Using VASP at the PBE level, we search for the share of Ga replaced by Al at which the formation energy of Ga2O3 (C2/m) equals -2.15 eV/atom within 0.06 eV/atom. Calculations could be carried out only at 0, 25, 50, 75 and 100 %.

An initial calculation at 75 % yields -2.70 eV/atom.
Because the value is too low and one run alone does not reveal which way to proceed, a second calculation at 50 % is carried out. It returns -2.41 eV/atom.
A linear estimate from the last two runs gives about 28 %. The nearest setting that can be used is 25 %, yielding -2.13 eV/atom.
This falls within the tolerance, and the search is accordingly concluded.